At which biaxial strain in the (10-10) plane does InCuAgSn (P3m1) attain a Fermi velocity of 9.52 ×10⁵ m/s within 0.01 ×10⁵ m/s? I address this question with PBEsol in FLEUR MaX-R8.1. The settings available to me were 0, +1, +2 and +3 %, and I have no results in between.

My first run, at +3 %, gives 9.39 ×10⁵ m/s. I began at an extreme of the setting range and obtained a value below the target. That left settings on one side only, and I continued with +1 %, which yielded 9.60 ×10⁵ m/s. A linear estimate from the last two points gives about +1.8 %. I therefore run at +2 %, the nearest available setting, and get 9.52 ×10⁵ m/s. This matches the target of 9.52 ×10⁵ m/s within the tolerance, so I stopped the search after three runs.

The runs are summarized below in the order in which they were made.

```
strain (%),mean Fermi velocity (×10⁵ m/s)
3,9.39
1,9.60
2,9.52
```